Among 15 crystals of space group P-6m2, we look for one whose elastic constant C33 comes to 176 GPa, allowing 10 GPa either way. We calculate the elastic constant C33 with PET-OMat-S in UPET 0.3.1, one crystal at a time. Before we begin, it helps to look at the volume per atom of each candidate. The values come from earlier calculations and are shown below.

| candidate | volume per atom (Å³) |
|---|---|
| Sr3BiP | 43.4 |
| Rb2HfCdS4 | 32.3 |
| Na3I2Br | 32.7 |
| TaV5N6 | 9.0 |
| TiNi6SiGe5 | 13.1 |
| Al2NiAgSn2 | 19.8 |
| AgAuSn2 | 24.0 |
| InTlCo2Cu2 | 15.1 |
| MnGa2SnO6 | 12.0 |
| MgHfHg6 | 22.2 |
| Cu7Rh | 13.4 |
| Ti2PI | 18.9 |
| KGeAsCl2 | 30.6 |
| K3Na3Bi2 | 39.6 |
| Li2TiZnO4 | 10.8 |

When we choose among the candidates, a pattern from earlier results helps. In crystals of space group P-6m2, those with a larger volume per atom mostly have a lower elastic constant C33.

Our first choice is AgAuSn2, and the calculation gives 106 GPa.

Since the value is too low, a crystal with a smaller volume per atom is chosen next. This is Al2NiAgSn2, with 19.8 Å³, and it gives 75 GPa.

Here the rule of thumb fails: Al2NiAgSn2 takes us away from the target. The volume per atom is a useful guide, but not the only thing that counts. We go on to the next step. Since the value is too low, a crystal with a smaller volume per atom is chosen next. This is Cu7Rh, with 13.4 Å³, and it gives 253 GPa.

Joining the last two results with a straight line points to a volume per atom near 16.2 Å³. We choose InTlCo2Cu2, whose volume per atom of 15.1 Å³ is closest, and get 222 GPa.

Since the value exceeds the target, the next candidate should have a larger volume per atom. The calculation for Ti2PI, whose volume per atom is 18.9 Å³, gives 170 GPa.

This falls within the tolerance, so the search is complete after five runs, and this crystal is our answer.